I want to find the pressure at which K2SrH2Br2 (P4/mmm) has a band gap of 3.18 eV, within 0.02 eV. For this I use rSCAN in Quantum ESPRESSO. I should add that the structures themselves were relaxed earlier with r2SCAN+D3(BJ), not with the method used for these values. Keep in mind that the only settings I am able to compute are 0, 2, 4 and 8 GPa.

Starting at 0 GPa, I find 3.35 eV. My first run used a setting at one end of the range, and the value came out too high. That leaves settings on one side only, so I try 4 GPa next, which gives 3.17 eV. That meets the target 3.18 eV within the tolerance, and I stop.